## Searching crystals of four elements for a target effective electron mass

Here the task is to find, among 14 crystals of four elements, a crystal with an effective electron mass of 0.77 mₑ, within 0.02 mₑ. The effective electron mass is calculated in PySCF with PBE, candidate by candidate.

Previous calculations provide the minimum direct gap for all candidates.

| candidate | minimum direct gap (eV) |
|---|---|
| ScAl2GaN4 (P3m1) | 3.04 |
| YSc2AlN4 (P4mm) | 0.42 |
| HfSi2GeO8 (I-4m2) | 1.19 |
| KIn2AgS4 (I-4) | 1.02 |
| Cs3KAg2As2 (Pm) | 0.92 |
| AlInB2N4 (P3m1) | 0.68 |
| BaMoGeO6 (P312) | 1.64 |
| CsBa2AsBr2 (P-6m2) | 1.08 |
| Ba3ZnP2O (P4/mmm) | 0.64 |
| Ba2TaSbS6 (R-3) | 0.72 |
| AlIn2AsP2 (P3m1) | 0.43 |
| CaMoGeO6 (P312) | 2.07 |
| YSc2GaN4 (P4mm) | 0.49 |
| Pb4TeSe2S (Pm) | 1.03 |

The choice of candidates rests on earlier results for crystals of four elements: in these, a larger minimum direct gap usually comes with a larger effective electron mass.

The first candidate is ScAl2GaN4, whose effective electron mass comes out as 0.99 mₑ.

To bring the value down, a crystal with a smaller minimum direct gap is needed. CaMoGeO6, with 2.07 eV, gives 0.76 mₑ.

The value matches 0.77 mₑ within the tolerance, so this is the crystal sought.